Goal: a mean nearest-neighbour distance of 2.5204 Å for TiAsCl (P3m1), within 0.0010 Å, by adjusting the biaxial strain in the (0001) plane. All runs use PBE+D3(BJ) in VASP. Calculations can be run at 0, +1, +2 and +3 %, but not at values in between or beyond these.

Starting at 0 %, I get 2.5004 Å. At this point the result was too low. It is known that stretching a crystal usually moves its atoms apart, so the next run used +2 % and gave 2.5135 Å. From the last two runs, a linear estimate gives roughly +3.1 %. I use +3 %, as close as the settings allow, and get 2.5203 Å. This result is close enough to the target of 2.5204 Å, and I end the search after three runs.